Target volume per atom of Al4CdCuO8 (F-43m): scan over biaxial strain in the (001) plane

The volume per atom of Al4CdCuO8 (F-43m) was to be brought to 10.397 Å³, within 0.008 Å³, by choice of the biaxial strain in the (001) plane. The runs used PBE in VASP. Only the settings -1, 0, +1 and +2 % were available for the runs.

The search began at -1 %, which gave 10.280 Å³. The next setting, +1 %, was chosen on the side indicated by the fact that stretching a crystal usually gives it more volume, as the value so far was too low. It gave 10.401 Å³. With this the target was reached within the tolerance. The search took two runs in total. Interpolation between the runs put the exact value of 10.397 Å³ at about +0.93 %.